Among 9 crystals that contain vanadium, I looked for one with a formation energy of −0.537 eV/atom (within 0.030 eV/atom), calculating candidates one by one with SCAN in GPAW 26.7.0.

The volume per atom of each candidate is known from earlier calculations and is listed below.

| candidate | structure | volume per atom (Å³) |
|---|---|---|
| VB2 | P6/mmm | 7.8 |
| VFeP | half-Heusler | 12.4 |
| VFeBi | half-Heusler | 16.7 |
| VN | rock salt | 8.7 |
| VCl | rock salt | 18.6 |
| TaVW2 | Pmmm | 15.4 |
| VC | rock salt | 8.9 |
| VRuGe | P-6m2 | 13.8 |
| VPd3 | Cu3Au type | 14.5 |

For crystals that contain vanadium, previous results indicate that the volume per atom and the formation energy tend to rise together: where the volume per atom is larger, the formation energy is mostly higher as well. This informs the order of candidates.

1. Starting with VRuGe, the result is −0.335 eV/atom.
2. Since the result is above the target, I chose a crystal with a smaller volume per atom, namely VC (8.9 Å³), which gave −0.519 eV/atom.

The result agrees with −0.537 eV/atom, which identifies this crystal as the one sought.